The biaxial strain in the (110) plane is varied for GaP (zinc blende). The aim is a mean nearest-neighbour distance of 2.337 Å, with a tolerance of 0.001 Å. VASP 6.6.1 computes each run with PBEsol. The search is limited to the settings -1, 0, +1 and +2 %.

The search begins at 0 %. This gives 2.354 Å. The value so far is too high. We know that stretching a crystal usually moves its atoms apart. The next setting is therefore −1 %. It gives 2.337 Å. The target of 2.337 Å is met within the tolerance. The search stops here.